# Searching crystals that contain aluminium for a target effective hole mass

Goal of this workflow: among 15 crystals that contain aluminium, find one whose effective hole mass is within 0.07 mₑ of 2.42 mₑ. The candidates are calculated one at a time in VASP at the PBE level. Each candidate's minimum direct gap is known from previous calculations and is listed below.

```
candidate	structure	minimum direct gap (eV)
YAl2In2N5	Cm	1.32
Al5GaAs6	P3m1	1.17
Al5Ga2As5P2	R3m	1.13
AlGaBAs3	C222_1	1.13
AlN	P6_3/mmc	3.22
Al3BiSb2	I-4m2	0.62
YAlInN3	P2_1	2.14
Al2AsP	Pm	1.41
LaScAl2O6	P2_1/c	3.84
Al2Ga3Sb2As3	Imm2	0.33
Al2GaN3	Pm	2.99
NbAlSi2O8	I-4m2	3.46
Sc3AlIn2N6	P3m1	1.52
Al2GaSb2As	Pm	0.39
Al2GaAs2P	Imm2	1.53
```

In earlier results for crystals that contain aluminium, the effective hole mass was mostly larger where the minimum direct gap was larger. We use that to pick the next candidate.

To begin, we calculate Sc3AlIn2N6 and obtain 0.87 mₑ. That is too low, so we move to a crystal with a larger minimum direct gap: LaScAl2O6, at 3.84 eV. It gives 2.46 mₑ. That matches 2.42 mₑ within the tolerance, so this crystal is the one, found after two runs.